Finding the pressure that gives MoSbBr (P-6m2) the right lattice parameter a

To settle which pressure yields a lattice parameter a of 3.238 Å for MoSbBr (P-6m2), within 0.002 Å, a series of PBE+D3(BJ) calculations was run in VASP. Because runs can only be performed at 0, 1, 2 and 3 GPa, the question comes down to choosing among these settings.

At 3 GPa, the opening run comes out at 3.205 Å. It is known that pressure usually shortens the lattice parameters. Since the value found so far is too low, the search shifts accordingly to 1 GPa, where the result is 3.227 Å. A linear estimate from the last two runs points to roughly 0.0 GPa, so the next run uses the nearest available setting, 0 GPa, and yields 3.239 Å. That falls inside the tolerance, which brings the search to a close.